### The surface energy of LiGaO2 (Pna2_1) as a function of thickness of a film with (100) faces

For LiGaO2 (Pna2_1), we seek the thickness of a film with (100) faces that brings the surface energy to 1.363 J/m², allowing a deviation of 0.004 J/m². The values come from VASP calculations with PBEsol. Calculations are available at 5.4, 8.1, 10.8 and 13.5 Å and at no other settings.

The first run, at 13.5 Å, gives 1.376 J/m². The first run was placed at one end of the range of settings, and its result came out too high. Only settings on one side are left to try, so the search moves to 10.8 Å, which gives 1.375 J/m². That step was in the right direction, though too short. Going on to 5.4 Å gives 1.049 J/m². The target lies between the results at 5.4 Å and 10.8 Å, so the next run is at 8.1 Å, between the two. It gives 1.364 J/m². The target of 1.363 J/m² is thereby met within the tolerance, after four runs in all.